## Searching crystals of the NiAs type for a wanted density of states near the Fermi level

The question was which of 9 crystals of the NiAs type had a density of states near the Fermi level of 0.525 states/eV per atom, within 0.010 states/eV per atom. We calculated the density of states near the Fermi level one candidate at a time, with LDA in the unnamed code.

The table shows the volume per atom of the candidates, as found in earlier calculations.

```
candidate  volume per atom (Å³)
GaBi                      24.93
NbN                       10.45
NbTe                      20.53
NiAs                      13.50
PdGe                      16.16
NbS                       14.88
CoGe                      12.83
WN                         9.76
NbSe                      16.96
```

The choice followed earlier results for crystals of the NiAs type. In these, the density of states near the Fermi level was mostly higher where the volume per atom was larger.

We started with NbS. It gave 0.639 states/eV per atom.

That was too high. So a crystal with a smaller volume per atom came next: NbN, with 10.45 Å³. It gave 0.290 states/eV per atom.

The linear estimate gave a volume per atom of about 13.43 Å³. NiAs, at 13.50 Å³, was the nearest candidate left. Its result was 0.545 states/eV per atom.

A straight line through the last two results put the target at a volume per atom of about 13.26 Å³. Of the crystals left, CoGe came nearest, with 12.83 Å³. It gave 0.529 states/eV per atom.

This was the one. It met the target of 0.525 states/eV per atom, and the search ended after four runs.